## Searching crystals that contain magnesium for a wanted band gap

From 14 crystals that contain magnesium, find one with a band gap of 3.89 eV, to within 0.20 eV. Candidates are calculated singly with G0W0@r2SCAN in VASP. The crystal structures were relaxed beforehand with another method, r2SCAN.

The mean atomic mass of each candidate is already known:

| candidate | structure | mean atomic mass (u) |
|---|---|---|
| MgGa2O4 | spinel | 33 |
| MgTe | zinc blende | 76 |
| MgSe | zinc blende | 52 |
| Rb2Mg2SbP | P4mm | 62 |
| MgO | zinc blende | 20 |
| MgO | rock salt | 20 |
| MgSn2PbTe4 | P2/m | 122 |
| Mg2ZrTiO6 | P4/mmm | 28 |
| MgBe3Se4 | P-43m | 46 |
| MgO | P4_2/mnm | 20 |
| CaMgC2O6 | R-3 | 18 |
| K2Mg2SbP | P4mm | 47 |
| Na2Mg2SbP | P4mm | 41 |
| Mg2ZnCdO4 | P3m1 | 36 |

Earlier results for crystals that contain magnesium show that those with a higher mean atomic mass mostly have a smaller band gap. This guides the choice of the next candidate.

The search begins with MgSn2PbTe4, which gives 0.39 eV.

The result lies below the target, so MgTe, whose mean atomic mass is lower at 76 u, is tried. It gives 4.02 eV.

Since this result meets the target within the tolerance, this crystal is the answer.